We look for the share of Ta replaced by Nb at which NaTaO3 (cubic perovskite) has a density of 5.0 g/cm³. A difference of 0.1 g/cm³ is allowed. The runs use MACE-MPA-0 in MACE. We can only run the calculation at 0, 33.3, 66.7 and 100 %. No other settings are available.

The first run, at 33.3 %, gives 5.8 g/cm³. The value is too high. We do not yet know the direction, so a second run is made at 100 %. The result is 4.2 g/cm³. By a straight line through the last two runs, the target lies near 67 %. The nearest setting is 66.7 %. It yields 5.0 g/cm³. The result lies within the tolerance of the target value. We stop.